**Tuning the mean nearest-neighbour distance of YTaO4 (P2/c) by biaxial strain in the (010) plane**

We looked for the biaxial strain in the (010) plane at which the mean nearest-neighbour distance of YTaO4 (P2/c) comes to 1.980 Å, allowing a tolerance of 0.001 Å. Each run used PBE in the unnamed code. Bear in mind that we can only look at -1, 0, +1 and +2 %, since those are the settings for which runs can be done here.

At 0 %, the starting point, the result is 1.987 Å. The value so far is too high. Since stretching a crystal usually moves its atoms apart, the next setting to try is -1 %, which gives 1.980 Å. This is within the tolerance of the target, so the search stops here after two runs.